The question is which of 10 crystals of space group P-4m2 has a density of 11.84 g/cm³, within 0.20 g/cm³. The density is calculated with PET-OMat-S in UPET, one candidate at a time. The mean atomic mass is already known for each candidate. It is listed below.

```
candidate   mean atomic mass (u)
Zr2HfWO8                      56
TiAl2GaSb4                    82
CrAl2FeGe2                    51
Y3V3Tl2C2                     85
PbC3                          61
Fe2CuAuAs2                    87
MnFeNi3Cu3                    60
TaCo3Ru3Mo                    95
Mn3Co3Si2                     50
Hf3SnO8                       65
```

Candidates are chosen with one trend in mind. In earlier results for crystals of space group P-4m2, those with a higher mean atomic mass mostly show a higher density. For TiAl2GaSb4, the first candidate, the density is 4.46 g/cm³. This is too low. So a crystal with a higher mean atomic mass is next: TaCo3Ru3Mo, with 95 u. It gives 11.88 g/cm³. This crystal is the one that was searched for.